This section records a search for the thickness of a hydrogen-capped film with (100) faces at which the electron affinity of SiGe2Sn (Pmn2_1) equals 3.358 eV to within 0.030 eV. All runs used PBEsol in VASP. Calculations are possible at 4.1, 6.2, 8.2 and 10.3 Å only, and at no other setting.

At 10.3 Å, the first run gives 3.600 eV.

At the extreme setting used first, the result was too high. I therefore turned to the remaining side and ran 8.2 Å, which gives 3.471 eV.

The change went the right way but fell short. Going further, to 6.2 Å, gives 3.365 eV.

With this result the search is finished, after three runs in total.